I wanted to know at which uniaxial strain along x the volume per atom of WC (P-6m2) reaches 9.99 Å³, within 0.02 Å³. I answered this with calculations using PBEsol in the unnamed code. My runs can be set up at -3, -2.5, -2, -1.5, -0.5, 0, +0.5, +1, +2 and +3 % and nowhere else.

At 0 %, the first run gives 10.29 Å³. The current value is too high. From physics, stretching a crystal usually gives it more volume. The next setting is therefore -0.5 %, and there the value is 10.24 Å³. Taking the last two runs and joining them by a straight line gives about -3.00 % for the target. Running -3 %, the closest available, gives 9.98 Å³. The result meets the target of 9.99 Å³ within the tolerance, so the search ends after three runs.